## Determination of the strain along [010] under uniaxial stress that yields a prescribed transverse strain in SiGe (Cm)

A sequence of runs with PBEsol in GPAW is carried out to identify the strain along [010] under uniaxial stress at which the transverse strain of SiGe (Cm) equals 0.26 % within 0.05 %. The settings considered here are restricted to -2.4, -1.2, +1.2 and +2.4 %.

The first run, at −2.4 %, yields 0.50 %.

It is known that a crystal that is stretched in one direction usually shrinks across it. With the current value too high, the calculation was therefore repeated at +1.2 %, which yielded −0.25 %.

From a straight line through the two most recent results, the target is expected at about −1.2 %. The run is made at −1.2 %, the nearest available setting, and gives 0.25 %.

With this value, the target of 0.26 % is met within the tolerance, so the search was ended after three runs.